## A search among crystals of two elements for a given mean nearest-neighbour distance

To identify which of 15 crystals of two elements has a mean nearest-neighbour distance of 2.736 Å, within 0.050 Å, candidates are calculated singly with rev-vdW-DF2 in VASP. For every candidate, the mean atomic mass is known in advance, as listed here.

```
candidate  structure  mean atomic mass (u)
CoO2       CdI2 type                    30
HgS           P3_221                   116
CuF           I4/mmm                    41
CrB         I4_1/amd                    31
Sn3C2            R3m                    76
BP             P-6m2                    21
MoO2        I4_1/amd                    43
Ru3Mo           Pmmm                   100
SI              Aea2                    79
VO4             C2/c                    23
SiH            P-3m1                    15
PbS             Cmcm                   120
Hg2Pd         P4/mmm                   169
MoTe2         P2_1/m                   117
ZnCl2           R-3m                    45
```

Earlier results for crystals of two elements show that a higher mean atomic mass mostly comes with a larger mean nearest-neighbour distance. This trend guides the choice of candidates.

1. Candidate 1 is BP, and the result is 1.853 Å.
2. Too low. Moving to a higher mean atomic mass, the next candidate is MoTe2 (117 u), with a result of 2.745 Å.

This crystal therefore meets the criterion, and the search stops after two runs.